**Searching crystals that contain nitrogen for a target longitudinal speed of sound**

Which of 13 crystals that contain nitrogen has a longitudinal speed of sound of 9.20 km/s, within 0.20 km/s? We answer this one candidate at a time. Each calculation uses SevenNet-l3i5 in SevenNet 0.13.0. The table below lists the known mean atomic mass of each candidate.

| candidate | structure | mean atomic mass (u) |
|---|---|---|
| HfWN2 | P-3m1 | 97.59 |
| Ta2VN3 | R32 | 75.81 |
| TiNbN2 | Pmm2 | 42.20 |
| HfMo2N3 | P-3m1 | 68.74 |
| In2AsN | P-4m2 | 79.64 |
| AlGa4N5 | R-3m | 37.59 |
| Sc4InN5 | Immm | 36.47 |
| BaSrIN | R3m | 91.46 |
| InN | zinc blende | 64.41 |
| AlGa6N7 | C2/m | 38.81 |
| Si3Ge3N8 | R3 | 29.59 |
| ScN | NiAs type | 29.48 |
| HfVCN | P4/mmm | 63.86 |

Among crystals that contain nitrogen, a higher mean atomic mass mostly goes with a lower longitudinal speed of sound. Earlier results show this. We use it to pick the next candidate.

First candidate: Si3Ge3N8, with a longitudinal speed of sound of 8.95 km/s. This is too low. So a crystal with a lower mean atomic mass comes next. That is ScN, with a mean atomic mass of 29.48 u. It gives 9.09 km/s. That is the crystal we wanted. The search took two runs.